Which of 15 crystals that contain titanium has a Debye temperature of 622 K, within 20 K? We calculate the Debye temperature of one candidate at a time with PET-OMat-S in UPET 0.3.1. Earlier work has calculated the mean nearest-neighbour distance for all candidates. The table lists them.

| candidate | structure | mean nearest-neighbour distance (Å) |
|---|---|---|
| Ti2VC3 | Immm | 2.1240 |
| HfTi3Si4Ge4 | C2 | 2.5892 |
| TiTaSiGe | Pm | 2.5482 |
| TiTaAlW | P4mm | 2.7678 |
| HfTi2N3 | C2/m | 2.1511 |
| TiAlCu6 | Pmm2 | 2.5583 |
| TiAlInP3 | P3m1 | 2.4291 |
| Li3TiAl2O6 | C2/m | 1.9839 |
| TiCr3N4 | Pm-3m | 2.0793 |
| Ti2TaC2N | P-3m1 | 2.1683 |
| HfTiCuP3 | Pmm2 | 2.5334 |
| TiAl2 | fluorite | 2.6865 |
| TiFe2RuO6 | R3 | 1.9736 |
| Ti3TaC2 | P6_3/mmc | 2.2604 |
| ZrTi3Si4 | Cmc2_1 | 2.5072 |

For crystals that contain titanium, earlier results link the two properties in opposite directions: where the mean nearest-neighbour distance is larger, the Debye temperature is mostly lower. That pattern steers the search.

For Ti2VC3, the first candidate, the calculation returns 913 K.

Since the value lies above the target, we choose HfTiCuP3 for its larger mean nearest-neighbour distance, 2.5334 Å. Its result is 269 K.

On a straight line, the target sits at a mean nearest-neighbour distance around 2.3090 Å. We pick Ti3TaC2, whose mean nearest-neighbour distance of 2.2604 Å comes closest, and obtain 396 K.

Too low. We turn to HfTi2N3, whose mean nearest-neighbour distance is smaller at 2.1511 Å, and obtain 625 K.

The result meets the target of 622 K, so this crystal is the answer.